Target: a strain normal to the plane of 0.196 % ± 0.040 % for BN (P6_3/mmc). Setting varied: biaxial strain in the (0001) plane. Method: GFN1-xTB in tblite. Runs are available only at -1.5, -0.75, +0.75 and +1.5 %.

We begin at +0.75 % and obtain -0.192 %. The result so far is too low. Since a crystal that is stretched in a plane usually gets thinner across it, the next run uses -1.5 %, which gives 0.391 %. A straight line through the last two runs reaches the target at about -0.75 %. The nearest available setting, -0.75 %, gives 0.214 %. The value falls inside the tolerance, and the search ends here.